Al3Cu (C2/m): finding the right strain along [100] under uniaxial stress for a target mean nearest-neighbour distance

We want the mean nearest-neighbour distance of Al3Cu (C2/m) at 2.6688 Å, within 0.0008 Å, and need the strain along [100] under uniaxial stress that gets us there. Method: MACE-MPA-0, program: MACE 0.3.16. The available settings are limited to -1.2, 0, +1.2 and +2.4 %, and the answer must be sought among these.

The first run, at +2.4 %, gives 2.6844 Å. +1.2 % is the next setting to try, since the current value is too high and stretching a crystal usually moves its atoms apart. It comes out at 2.6803 Å.

The linear estimate says about −2.2 %. We ran the nearest available setting, −1.2 %, and got 2.6691 Å. That matches 2.6688 Å within the tolerance. Search finished.

The table below collects the runs above, oldest first.

```
strain (%)	mean nearest-neighbour distance (Å)
2.4	2.6844
1.2	2.6803
-1.2	2.6691
```